We look for the biaxial strain in the (0001) plane that brings the volume per atom of NaAgCl2 (P-3m1) to 21.638 Å³, with a tolerance of 0.020 Å³, using PET-MAD-S 1.6 calculations in UPET. Calculations are possible at -2.25, -1.5, -0.75 and 0 %, but not at any setting in between.

At 0 %, the first calculation gives 21.755 Å³. The value so far is too high. Since stretching a crystal usually gives it more volume, the next setting should be -1.5 %, which gives 21.512 Å³.

From a straight line through the two most recent points, the target lies near -0.72 %. At -0.75 %, the nearest available setting, the result is 21.637 Å³. The target of 21.638 Å³ is met within the tolerance, and the search ends here.

Below is a summary of all the runs, kept in the order in which they were made.

| strain (%) | volume per atom (Å³) |
|---|---|
| 0 | 21.755 |
| -1.5 | 21.512 |
| -0.75 | 21.637 |